The question is which of 13 crystals of space group P-3m1 that contain oxygen has a transverse speed of sound of 5.29 km/s. A tolerance of 0.10 km/s is allowed. Each candidate is calculated one at a time with MACE-MPA-0 in MACE. For every candidate, the mean atomic mass is already known. It is listed below.

```
candidate   mean atomic mass (u)
Lu2O3                       79.6
Re2WO9                      58.4
LuScO3                      53.6
GaCu2BiO4                   58.7
GaAu2BiO4                   92.1
MgNiO2                      28.7
ScAl3O6                     22.2
LaLu2YO6                    67.4
LaYSc2O6                    41.4
Ba3Zr2PbO9                  63.0
ScGa3O6                     35.0
GaAg2BiO4                   69.8
Ba3Nb2SnO9                  57.4
```

For crystals of space group P-3m1 that contain oxygen, mean atomic masses and transverse speeds of sound mostly move in opposite directions in earlier results. So a higher mean atomic mass points to a lower transverse speed of sound. The choice follows this rule.

GaCu2BiO4 is calculated first. Its transverse speed of sound is 1.77 km/s. The value falls short of the target. We pick a lower mean atomic mass. MgNiO2 has 28.7 u and yields 4.63 km/s. The value is too low. We choose ScAl3O6, whose mean atomic mass is lower, at 22.2 u. It returns 5.24 km/s. The result meets 5.29 km/s. So this crystal is the answer.